This page records a search for the thickness of a film with (11-20) faces at which the surface energy of ScGaN2 (P3m1) comes to 1.471 J/m², with a tolerance of 0.007 J/m². All runs use PET-MAD-S 1.6 in UPET. We can run calculations at 5, 6.7, 8.4 and 10.1 Å and at no other settings.

The first run, at 6.7 Å, gives 1.500 J/m². This is above the target. With only one point, the direction is not yet clear, so we try 8.4 Å next, which gives 1.496 J/m².

The last step went the right way but not far enough, so the next run is at 10.1 Å, further on. It gives 1.471 J/m². That is close enough to the target of 1.471 J/m², and the search stops after three runs.